# A target minimum direct gap among crystals that contain boron

We're looking among 8 crystals that contain boron for one with a minimum direct gap of 2.784 eV, give or take 0.300 eV. Each candidate is calculated with G0W0@LDA in ABINIT 10.8.3, one after the other. One thing to keep in mind: the structures were relaxed beforehand with a different method, PBEsol.

We start with the mean atomic mass, which is known for all of them.

| candidate | structure | mean atomic mass (u) |
|---|---|---|
| BAs | wurtzite | 43 |
| BN | zinc blende | 12 |
| B2SbAs | P-4m2 | 55 |
| BAs | zinc blende | 43 |
| BN | rock salt | 12 |
| BN | wurtzite | 12 |
| BP | zinc blende | 21 |
| B3SbAsP | P3m1 | 43 |

The choice is guided by earlier results for crystals that contain boron, in which a higher mean atomic mass mostly came with a smaller minimum direct gap.

So we try BN (zinc blende) first, and the minimum direct gap is 10.938 eV. Since that's too high, we look for a higher mean atomic mass. For BAs (wurtzite) the mean atomic mass is 43 u, and the result is 2.815 eV. This result falls within the tolerance, which makes this crystal the one being looked for.